The task is to find the pressure at which MoP (WC type) has a mean nearest-neighbour distance of 2.4402 Å, within 0.0010 Å. I use r2SCAN calculations in the unnamed plane-wave code for it. The available runs cover 0, 2, 4 and 6 GPa, with nothing in between.

At 0 GPa, the first run comes out at 2.4532 Å. So far the value comes out too high. I choose 4 GPa next because pressure usually brings the atoms closer together, and it gives 2.4400 Å.

This meets the target 2.4402 Å within the tolerance, so no further runs are needed. Interpolating between the runs, exactly 2.4402 Å would come at about 3.94 GPa.